Finding the pressure that gives GaN (P6_3/mmc) a chosen minimum direct gap

The question is at which pressure the minimum direct gap of GaN (P6_3/mmc) reaches 1.50 eV, within 0.01 eV. Calculations with rVV10 in the unnamed plane-wave code answer it. Runs are available only at 0, 1.5, 3, 4.5 and 6 GPa.

The first setting is 0 GPa. It gives 1.40 eV.

Too low a result at the end of the range leaves only one direction open. The first run gave such a result. The next run therefore uses 1.5 GPa. It yields 1.42 eV.

A straight line through the last two runs reaches the target at about 7.5 GPa. The nearest setting available is 6 GPa. It gives 1.51 eV.

This is within the tolerance. The search ends here.